Runs with PBEsol in VASP are used to determine the strain along [0001] under uniaxial stress at which Li4CuAsF3 (P6/mmm) has a volume per atom of 12.66 Å³, within 0.01 Å³. Runs can be carried out at 0, +0.75, +1.5 and +2.25 %, and nowhere in between.

A first run at 0 % yields 12.62 Å³.

At this stage the result is too low. It is known that stretching a crystal usually gives it more volume, so the search moved to +1.5 %, which gave 12.70 Å³.

A linear estimate from the last two runs puts the target at roughly +0.75 %. The closest setting available is +0.75 %, and it gives 12.66 Å³.

As this is within the tolerance around the target, the search ends.